**Selecting from gallium vacancies by defect formation energy**

Which of 10 gallium vacancies has a defect formation energy of 7.39 eV, within 0.20 eV? The search answers this by calculating one candidate at a time with PBEsol in VASP. For each candidate, the outward shift of the neighbours is already known from previous calculations. The table collects these values.

```
candidate    crystal structure                                       defect  mean outward shift of neighbours (Å)
Al2Ga2SbAs3                R3m  Ga vacancy (next to 4 As), cell of 31 atoms                                 -0.20
AlGaInN3                  P3m1                 Ga vacancy, cell of 23 atoms                                  0.12
Ga3InAsP3                   Cm   Ga vacancy (site 3 of 3), cell of 31 atoms                                 -0.22
GaP                   wurtzite                 Ga vacancy, cell of 35 atoms                                 -0.18
GaInN2                   P-4m2                 Ga vacancy, cell of 31 atoms                                  0.33
Al2GaBP3N                 Amm2                 Ga vacancy, cell of 31 atoms                                  0.28
Sc2GaN3                   P3m1   Ga vacancy (site 1 of 2), cell of 35 atoms                                  0.53
Al2Ga2SbN3                  Pm   Ga vacancy (next to 1 N), cell of 31 atoms                                  0.11
AlGaIn2Sb4                 R3m                 Ga vacancy, cell of 31 atoms                                 -0.33
AlGa2InO6                   R3   Ga vacancy (site 2 of 2), cell of 39 atoms                                  0.18
```

Among gallium vacancies, a larger outward shift of the neighbours mostly goes with a higher defect formation energy. The search uses this to pick candidates.

The Ga vacancy in AlGaInN3 is calculated first. It gives 5.20 eV. This result is too low. A crystal with a larger outward shift of the neighbours is therefore next. This is the Ga vacancy in GaInN2, with an outward shift of the neighbours of 0.33 Å. It gives 7.42 eV. The result matches the target of 7.39 eV within the tolerance. The search ends with this crystal.